Among 15 crystals that contain gallium, a crystal with a band gap of 0.312 eV, within 0.070 eV, is sought. Each candidate is calculated in turn with HSEsol using VASP. The crystal structures had been relaxed beforehand with PBE. The table below gives the known mean atomic mass of each candidate.

| candidate | structure | mean atomic mass (u) |
|---|---|---|
| Ga7Sb3As2P2 | P1 | 76.1 |
| GaP | zinc blende | 50.3 |
| AlGa3InAs5 | Imm2 | 72.6 |
| GaAl3As4 | P-43m | 56.3 |
| Al2Ga2SbAs3 | Cmm2 | 67.5 |
| GaInSbAs | R3m | 95.3 |
| Ga4As3P | Amm2 | 66.8 |
| AlGaPN | R3m | 35.4 |
| Ga4BAs5 | R3m | 66.4 |
| Ga3SbAsP | Cm | 72.8 |
| Sc2GaN3 | P-3m1 | 33.6 |
| GaIn2As3 | Cc | 87.4 |
| GaInP2 | P3m1 | 61.6 |
| Al2GaInSb4 | P-4m2 | 90.7 |
| AlGaInB3P3N3 | P3 | 31.6 |

The choice of candidates follows a trend seen in earlier results for crystals that contain gallium, where a higher mean atomic mass mostly goes with a smaller band gap.

1. The search starts with GaInSbAs, which gives 0.184 eV.
2. The value lies below the target, so GaIn2As3, whose mean atomic mass is lower at 87.4 u, is calculated next. It gives 0.274 eV.

The result agrees with the target of 0.312 eV within the tolerance. The search ends with this crystal.